## Search over biaxial strain in the (001) plane for a given strain normal to the plane of Ti2Al3Co3 (P-4m2)

For Ti2Al3Co3 (P-4m2), the biaxial strain in the (001) plane is varied until the strain normal to the plane is within 0.2 % of 0.9 %. The runs use PET-OMat-S in UPET. Only the following settings can be computed: -1.5, -0.75, +0.75 and +1.5 %.

At +0.75 %, the first calculation gives -0.8 %. So far the result is too low. It is known that a crystal that is stretched in a plane usually gets thinner across it. This points to -0.75 % as the next setting, and it gives 0.8 %. This run is within the tolerance. No further settings are tried.